# Finding the pressure that gives ScAuSn (half-Heusler) a chosen lattice parameter a

At what pressure does the lattice parameter a of ScAuSn (half-Heusler) reach 6.35 Å, within 0.01 Å? We answer this with calculations using PET-OMAD-S in UPET. Only the following settings are available for runs: 0, 1.5, 3 and 6 GPa.

The run at 0 GPa comes first and gives 6.41 Å.
Because pressure usually shortens the lattice parameters, a result that is too high points toward 3 GPa. Running at 3 GPa, we obtain 6.35 Å.
Since this is within the tolerance, the search is finished after two runs.